BaSrTi2O6 (Pmm2): strain along [100] under uniaxial stress needed for a given mean nearest-neighbour distance

BaSrTi2O6 (Pmm2), mean nearest-neighbour distance. Want 2.1017 Å, within 0.0007 Å. Will scan strain along [100] under uniaxial stress. vdW-DF-cx calculations in SIESTA. The available settings are 0, +0.75, +1.5 and +2.25 %. Nothing in between can be run.

Initial setting +2.25 %. Got 2.1039 Å. Value too high at this point. Stretching a crystal usually moves its atoms apart, so we try +1.5 % next. The run gives 2.1002 Å. +1.5 % and +2.25 % are neighbours, and the target of 2.1017 Å falls between their results. Neither is close enough. The search ends without a match. Best is +1.5 %, at 2.1002 Å. Linear interpolation gives about +1.80 % for the target.